# Finding the share of Y replaced by Sc at which YPtBi (half-Heusler) reaches a given mean nearest-neighbour distance

In this exercise we look for the share of Y replaced by Sc at which YPtBi (half-Heusler) has a mean nearest-neighbour distance of 2.7716 Å, within 0.0020 Å. The calculations are done with LDA in VASP. In this exercise the calculations can be carried out only at the settings 0, 25, 50, 75 and 100 %, so the answer must be chosen from among these values.

Our first run is made at 25 %, and it gives 2.8162 Å. This is too high, and a single run does not tell us which way to go, so we make a second run at 0 %. It gives 2.8594 Å. If the last two results are joined by a straight line, the target falls at about 51 %. We calculate at 50 %, the available setting nearest to it, and get 2.8044 Å. A linear estimate from the last two points puts the target at roughly 80 %, so the next run is at 75 %, the nearest setting we can use. It yields 2.7778 Å. Since the last step helped but fell short, we go on to 100 %, which gives 2.7721 Å. That is close enough to 2.7716 Å to meet the tolerance, and the search is therefore finished.